Our goal was a mean nearest-neighbour distance of 2.1701 Å, within 0.0006 Å, for ZrNb5N6 (R32). The question was which pressure gave this, and we found out by calculation with PBEsol in Quantum ESPRESSO. We restricted ourselves to 0, 1.5, 3 and 6 GPa, because no calculations could be carried out at any other setting.

The first run, at 0 GPa, gave 2.1827 Å. At this point the value was too high. We knew that pressure usually brings the atoms closer together, so we chose 1.5 GPa as the next setting, on the side that this pointed to. It gave 2.1795 Å.

We drew a straight line through the last two results. It crossed the target at about 5.9 GPa, so we ran the nearest available setting, 6 GPa, and got 2.1704 Å. That result fell within the tolerance of the target, and we ended the search after three runs.